Tuning the Fermi velocity of InAg (WC type) by biaxial strain in the (11-20) plane

This run series determines the biaxial strain in the (11-20) plane at which the Fermi velocity of InAg (WC type) reaches 11.79 ×10⁵ m/s, within 0.04 ×10⁵ m/s. Each run is a PBEsol calculation in VASP. Calculations are restricted to the settings -2, -1, 0, +1 and +2 %.

A first calculation is made at 0 %. It returns 11.26 ×10⁵ m/s. Since the value is too low, the setting has to change. Which way to change it is unknown after one run. The run at +2 % gives 11.82 ×10⁵ m/s.

The result matches the target of 11.79 ×10⁵ m/s within the tolerance. No further runs are needed. An interpolation between the runs puts the exact value of 11.79 ×10⁵ m/s at about +1.89 %.